Selection of a crystal by elastic constant C11 from crystals of three elements

The task was to identify which of 8 crystals of three elements has an elastic constant C11 of 355.5 GPa within 6.0 GPa. The elastic constant C11 was computed successively for individual candidates with PET-OMat-S in UPET. Earlier calculations provide the volume per atom for all candidates, as summarised below.

| candidate | volume per atom (Å³) |
|---|---|
| NiCu4Ag2 (I4mm) | 13.3 |
| Ba2HfTe4 (I4/mmm) | 38.9 |
| Si4PbC5 (P3m1) | 11.9 |
| Co2SbP (P-6m2) | 14.5 |
| Si2SnPb5 (P3m1) | 36.0 |
| CoPtTe2 (P-3m1) | 19.9 |
| Ga2Cu2Pt (R3m) | 14.4 |
| Na2Be3S4 (P-6m2) | 20.4 |

The choice of candidates was guided by earlier results for crystals of three elements, in which a larger volume per atom mostly goes with a lower elastic constant C11. We began with Si2SnPb5, for which the elastic constant C11 is 43.8 GPa. The value lies below the target. The next candidate, Si4PbC5, has a smaller volume per atom of 11.9 Å³ and gives 358.5 GPa. The search concludes with Si4PbC5, whose value of 358.5 GPa meets the target after two runs.